At which biaxial strain in the (0001) plane does Cd2TeSe (R3m) have a volume per atom of 30.7 Å³, within 0.1 Å³? We answer this question with bond-order calculations in LAMMPS. For this question, the available settings are 0, +1, +2 and +3 %, and we cannot compute any values in between.

The first run, at +2 %, gives 31.4 Å³. So far the result is too high. We know that stretching a crystal usually gives it more volume. This points to +1 %, which yields 31.0 Å³.

Drawing a straight line through the last two results, we place the target at about +0.2 %. At 0 %, the nearest setting we can use, the result is 30.7 Å³. The search stops here, with three runs in total, because this value matches 30.7 Å³ closely enough.